The task is to find the biaxial strain in the (0001) plane at which HfTi2CN2 (P3m1) has a volume per atom of 10.445 Å³, to within 0.030 Å³. The volume per atom is calculated with PBEsol in VASP 6.6.1. Calculations can only be carried out at the following settings: -1.2, 0, +1.2 and +2.4 %.

The search begins with a run at 0 %, which gives 10.261 Å³.

The value so far is too low. Since stretching a crystal usually gives it more volume, the next setting to try is +1.2 %, which gives 10.430 Å³.

No more runs are needed, since this result is within the tolerance of the target.